An ionisation energy of 4.4 eV, with a tolerance of 0.1 eV, is to be found among 8 sheets that contain oxygen. Each candidate is calculated separately with PBEsol+D3(BJ) in GPAW 26.7.0. The structures used were not relaxed with the present method but had been relaxed earlier with PBE+D3(BJ). The following table lists the previously calculated band gap of each candidate.

| candidate | form | band gap (eV) |
|---|---|---|
| TeO2 | single layer | 2.482 |
| Bi2BrClO2 | 2 layers | 2.213 |
| SnO | 2 layers | 0.950 |
| LiIO4 | single layer | 2.700 |
| SbPO4 | 2 layers | 3.948 |
| Sb2Te2O | single layer | 0.927 |
| Li4I2O | 3 layers | 4.238 |
| BiClO | 3 layers | 2.523 |

Previous results on sheets that contain oxygen were used as a guide. For these, a larger band gap has mostly been accompanied by a higher ionisation energy.

TeO2 was calculated first and gives 5.6 eV. Too high a value is obtained, so the search moves to a smaller band gap. SnO, at 0.950 eV, gives 4.4 eV. The result lies within tolerance, so this is the crystal being searched for.